Step by step: choosing the share of Si replaced by Li for a wanted lattice parameter c in SiO2 (I-42d)

We searched for the share of Si replaced by Li at which SiO2 (I-42d) had a lattice parameter c of 8.2031 Å, allowing a deviation of 0.1000 Å. All runs used r2SCAN in the unnamed plane-wave code. We restricted ourselves to 0, 6.25, 12.5 and 25 %, because no calculations could be carried out at any other setting.

We started at 6.25 % and got 7.4974 Å. We were below the target and did not yet know the direction, so we tested 12.5 %. The result was 7.7807 Å. Using a linear estimate from the last two runs, we expected the target at about 21.8 %. The run at 25 %, the nearest available setting, gave 8.4848 Å. Neither 12.5 % nor 25 % gave a result within the tolerance, although the target of 8.2031 Å fell between them, and no setting lay between these two. The best we could do was 25 %, at 8.4848 Å. Drawing a straight line between the two results, we estimated that the target would be reached at about 20.0 %.